## The share of Ga replaced by Al at which Ga3In3Se4S2 (Cm) reaches a target band gap

To find where the band gap of Ga3In3Se4S2 (Cm) equals 0.92 eV within 0.03 eV, we vary the share of Ga replaced by Al and calculate each setting with PBEsol+D3(BJ) in GPAW 26.7.0. We use crystal structures that were previously relaxed with PBE+D3(BJ). We compute this quantity only at 0, 33.3, 66.7 and 100 %.

Starting at 0 %, we obtain a value of 0.46 eV. The search starts at one end of the range, where the value turns out too low. The remaining settings all lie on one side, and the run with 66.7 % returns 0.91 eV. The result meets the tolerance, and no further runs are needed.